The task is to find which of 12 crystals that contain rhodium has a maximum zone-centre phonon frequency without LO shift of 359.4 cm⁻¹, within 5.0 cm⁻¹. The maximum zone-centre phonon frequency without LO shift is calculated for one candidate at a time, with PET-OMat-S in UPET. The table below gives the known mean atomic mass of each candidate.

```
candidate  structure  mean atomic mass (u)
MnNiRhSi       F-43m                    61
CoRh            P2/m                    81
CuRh            Cmmm                    83
CuRhMo2         P4mm                    90
CoRhRu2        P-6m2                    91
Al2Rh         P4/mmm                    52
Al3CuPtRh       P4mm                    74
Co5RhW2         Amm2                    96
Cd2AgRh      Heusler                   109
Co2Rh           C2/m                    74
Al6Cu2Rh        C2/m                    44
Ti5Al10Rh       P4mm                    38
```

Earlier results cover crystals that contain rhodium. In them, a lower maximum zone-centre phonon frequency without LO shift usually accompanies a higher mean atomic mass. That trend guides which candidate comes next.

First candidate: Cd2AgRh. The calculation gives 151.7 cm⁻¹. Too low. The next pick is Al6Cu2Rh, whose mean atomic mass is lower, at 44 u. The result is 388.7 cm⁻¹. The last two results suggest, on a straight line, a mean atomic mass of about 52 u. The nearest candidate still open is Al2Rh (52 u). Its result is 360.8 cm⁻¹. That is the crystal looked for. No further candidates are needed.